For CdCu2SiTe4 (I-42m) we are looking for the pressure that gives a minimum direct gap of 0.49 eV, with a tolerance of 0.02 eV. The calculations use PBEsol in VASP. The list of possible settings is short: 0, 2, 4 and 8 GPa. Nothing outside that list can be run.

The first run is at 8 GPa, and it gives 0.70 eV. Since the first run sat at one end of the range and its value was already too high, there is only one direction left to go. So we move to 4 GPa, which gives 0.57 eV. A straight line through the last two runs reaches the target at about 1.5 GPa. The nearest setting we can use is 2 GPa, and it gives 0.49 eV. This is close enough to 0.49 eV, and we can stop after three runs.